**Finding a crystal with the right density of states near the Fermi level among crystals that contain barium**

Which of 13 crystals that contain barium has a density of states near the Fermi level of 0.48 states/eV per atom, within 0.01 states/eV per atom? We calculate the density of states near the Fermi level with r2SCAN+rVV10 in VASP, one candidate at a time. Before these calculations, the crystal structures had been relaxed with a different method, PBE.

Each candidate's mean atomic mass is known in advance and appears in the table.

| candidate | structure | mean atomic mass (u) |
|---|---|---|
| BaFeSbF | P4/nmm | 83 |
| BaSrHfRuO6 | F-43m | 60 |
| Ba2Sb | I4/mmm | 132 |
| Ba3SrBi2 | Immm | 153 |
| BaSi2 | I4_1/amd | 64 |
| BaSrHfNbO6 | F-43m | 59 |
| Ba2CoMoO6 | Fm-3m | 53 |
| BaMnSb2 | I4/mmm | 109 |
| Ba2TaRuO6 | Fm-3m | 65 |
| BaSrHfTaO6 | F-43m | 68 |
| Ba2FeMoO6 | Fm-3m | 52 |
| BaHfFe2Si2 | P4mm | 81 |
| Ba2TiRuO6 | P4/mmm | 52 |

A useful pattern from earlier results: among crystals that contain barium, a higher mean atomic mass mostly comes with a higher density of states near the Fermi level. We will use this as a guide.

First up is Ba2FeMoO6, for which we obtain 0.19 states/eV per atom. Since the value falls short, we look for a higher mean atomic mass. Ba2Sb has 132 u, and its result is 0.48 states/eV per atom. This is within the tolerance of the target, so this crystal is the one we were looking for.